Adjusting the strain along [010] under uniaxial stress to set the band gap of WMoO6 (Amm2)

For WMoO6 (Amm2), we search for the strain along [010] under uniaxial stress that brings the band gap to 1.86 eV within 0.01 eV. Each run is an r2SCAN calculation in VASP. For this question the available settings are -1.5, 0, +1.5 and +3 %. Intermediate values cannot be run.

At 0 %, the first calculation gives 1.77 eV.

The result lies below the target, but a single run says nothing about the direction. A second run at +1.5 % gives 1.85 eV.

This meets the target of 1.86 eV within the tolerance, so no further runs are needed.